**Screening crystals of space group P-3m1 by bulk modulus**

Target: a bulk modulus of 211.69 GPa, within 7.00 GPa, among 14 crystals of space group P-3m1. Candidates were calculated one by one with SevenNet-0 in SevenNet. From earlier calculations, the candidates have the following volumes per atom:

| candidate | volume per atom (Å³) |
|---|---|
| Ti4V2CN | 13.3 |
| Mn3CdTe4 | 24.8 |
| Sr2CaO3 | 16.5 |
| WMoN2 | 10.3 |
| Mg3As2 | 21.7 |
| KLiNb2Se4 | 20.9 |
| Rb2Al2Bi2O7 | 19.7 |
| ScAlIn2O4 | 13.8 |
| Nb4BTe2C | 16.8 |
| CoRh | 12.7 |
| Ca2PbBr6 | 31.9 |
| Ca2PbF6 | 15.2 |
| Ca2PbCl6 | 26.9 |
| MnFe2Ni9 | 11.1 |

Earlier results for crystals of space group P-3m1 suggest that the bulk modulus is mostly lower where the volume per atom is larger, and the search uses this as a guide.

We began with ScAlIn2O4, which gives 96.50 GPa. Below the target, hence a smaller volume per atom: WMoN2, with 10.3 Å³, gives 395.97 GPa. A straight line through the last two results puts the target at a volume per atom of about 12.5 Å³. Of those left, CoRh comes nearest (12.7 Å³), and it gives 215.58 GPa. This meets the target of 211.69 GPa, so it is the crystal in question.